### Identification of a crystal with a specified elastic constant C12 among crystals of space group P4/nmm that contain selenium

The aim is to identify which of 8 crystals of space group P4/nmm that contain selenium has an elastic constant C12 of 75.10 GPa within 3.00 GPa. Candidates are calculated one after another with PET-OMAD-S in UPET. The formation energy of each candidate, known from earlier calculations, is listed below.

\begin{tabular}{lr}
\hline
candidate & formation energy (eV/atom) \\
\hline
HfSiSe & -1.0871 \\
CsLiSe & -1.2196 \\
CuAgSe & -0.0388 \\
KLiSe & -1.2235 \\
HfGeSe & -1.0255 \\
TiSiSe & -0.9691 \\
RbLiSe & -1.2009 \\
NaLiSe & -1.1697 \\
\hline
\end{tabular}

The choice of candidates is guided by earlier results for crystals of space group P4/nmm that contain selenium, in which a higher formation energy mostly goes with a higher elastic constant C12. The calculation of HfGeSe is carried out first and gives 89.07 GPa. This result is above the target, so a crystal with a lower formation energy is taken next: NaLiSe, whose formation energy is −1.1697 eV/atom. It gives 8.85 GPa. A linear estimate from the last two results places the target near a formation energy of −1.0506 eV/atom. The closest remaining candidate is HfSiSe, at −1.0871 eV/atom, which yields 84.12 GPa. The search was concluded without a match after three runs. Based on the results obtained and the rule used to guide the search, the sought crystal is expected to have a formation energy between −1.1697 eV/atom and −1.0871 eV/atom, but none of the untried candidates falls within this range. The closest result was obtained for HfSiSe, with 84.12 GPa.